The question is which of 11 crystals of space group P6_3/mmc has a density of 2.5 g/cm³, within 0.4 g/cm³. The density is calculated with r2SCAN in GPAW 26.7.0, one candidate at a time.

The mean atomic mass of each candidate is already known and is listed below.

```
candidate  mean atomic mass (u)
Ga2Re                       109
Ga3Ge                        70
InAu2                       170
TiAlPt                       90
MgCrN2                       26
Cs3AuTe                     145
CaCuN                        39
YTaN2                        74
Sn                          119
LiB                           9
MgGaAu2                     122
```

Earlier results for crystals of space group P6_3/mmc show that those with a higher mean atomic mass mostly have a higher density. I used this to choose the candidates.

The first candidate is Ga3Ge, with a density of 6.5 g/cm³.

Above the target. MgCrN2 has a lower mean atomic mass, 26 u, and gives 5.1 g/cm³.

The value is too high, so a lower mean atomic mass is needed. LiB, at 9 u, gives 1.3 g/cm³.

After three runs, I have stopped the search with nothing found. The results and the search rule put the mean atomic mass of the wanted crystal between 9 u and 26 u, with 2.5 g/cm³ as the aim, but no candidate left untried lies in that interval. The closest was LiB, with 1.3 g/cm³.